**Screening crystals that contain barium by shear modulus**

This search uses PBE in VASP to calculate the shear modulus of 13 crystals that contain barium, one at a time, until one comes to 86.3 GPa within 3.0 GPa. Here is the formation energy for each candidate, taken from earlier calculations.

| candidate | formation energy (eV/atom) |
|---|---|
| Ba3CaBr8 (Pm-3m) | -2.2648 |
| BaEu3O4 (Pm-3m) | -2.6472 |
| Ba4Se3S (Pm-3m) | -2.0838 |
| BaCd2P2 (P-3m1) | -0.6156 |
| BaCa2AsP (P4mm) | -1.0336 |
| Ba2HfTiO6 (Amm2) | -3.2378 |
| BaNa2MgN2O8 (P-3) | -1.2367 |
| BaS (rock salt) | -2.1216 |
| Ba4SeO3 (Pm-3m) | -2.1586 |
| BaSr2Ti2SnO9 (P3m1) | -2.8256 |
| Ba4SeS3 (Pm-3m) | -2.1020 |
| BaTiSO2 (Pm) | -2.5244 |
| BaSrLiReO6 (F-43m) | -2.3357 |

Earlier results for crystals that contain barium show that those with a higher formation energy mostly have a lower shear modulus, which helps guide the choice. The search opens with Ba4SeS3, and the result is 23.5 GPa. Too low, so the next pick has a lower formation energy. That is Ba2HfTiO6, at -3.2378 eV/atom, and it comes out at 85.4 GPa. That matches 86.3 GPa closely enough, so this crystal is the one.